## A search among crystals that contain germanium for a prescribed effective hole mass

The target is an effective hole mass of 0.484 mₑ, within 0.070 mₑ, among 8 crystals that contain germanium. The effective hole mass is obtained for one candidate at a time from MS2 calculations in GPAW 26.7.0. Prior to these calculations, all structures were relaxed with PBEsol. Earlier calculations provide the band gap for each candidate, as given in the following table.

| candidate | band gap (eV) |
|---|---|
| Si6Ge5Sn (P3m1) | 0.44 |
| MgZnGe2O4 (Pm) | 1.95 |
| GeTeO4 (Cmmm) | 0.47 |
| Ge2N2O (Cmc2_1) | 3.14 |
| TiNiGe (half-Heusler) | 0.65 |
| ZrNiGe (half-Heusler) | 0.73 |
| HfSiGeSnO8 (I-4m2) | 2.72 |
| HfNiGe (half-Heusler) | 0.63 |

Among crystals that contain germanium, a larger band gap has mostly gone with a larger effective hole mass in earlier results, and the search makes use of this. The first candidate is Si6Ge5Sn, whose effective hole mass comes out as 0.206 mₑ. The result lies below the target. Moving to a larger band gap, the next candidate is ZrNiGe, at 0.73 eV, and it gives 0.581 mₑ. A straight line through the last two results puts the target at a band gap of about 0.65 eV. TiNiGe comes nearest among those left, at 0.65 eV. It gives 0.839 mₑ. Contrary to expectation from the rule of thumb, the result for TiNiGe moved away from the target. The band gap is thus only a partial guide, and the search goes on. Since the value is too high, a candidate with a smaller band gap follows, namely GeTeO4 with 0.47 eV. The calculation gives 0.539 mₑ. The search is complete, since this crystal meets the target, 0.484 mₑ.